The aim is to find the pressure that gives TaAl3 (I4/mmm) a c-axis product of resistivity and mean free path of 41.94 ×10⁻¹⁶ Ω m², to within 0.40 ×10⁻¹⁶ Ω m². Runs with PBEsol in the unnamed code settle the question. Runs are available only at the following settings: 0, 3, 6 and 9 GPa.

The first calculation is done at 0 GPa and comes out at 40.58 ×10⁻¹⁶ Ω m². A first run at the edge of the range gave too low a value. There is nothing further out to try, so the search moves inward to 6 GPa, which yields 43.43 ×10⁻¹⁶ Ω m². From a straight line through the two latest results, the target should be reached at roughly 2.9 GPa. At 3 GPa, the nearest setting available, the result is 42.79 ×10⁻¹⁶ Ω m². Here the search runs out of settings. The result for 0 GPa and the result for 3 GPa sit on either side of 41.94 ×10⁻¹⁶ Ω m², but neither is within the tolerance. Of the two, 3 GPa comes closest with 42.79 ×10⁻¹⁶ Ω m². Joining the two results with a straight line reaches 41.94 ×10⁻¹⁶ Ω m² near 1.8 GPa.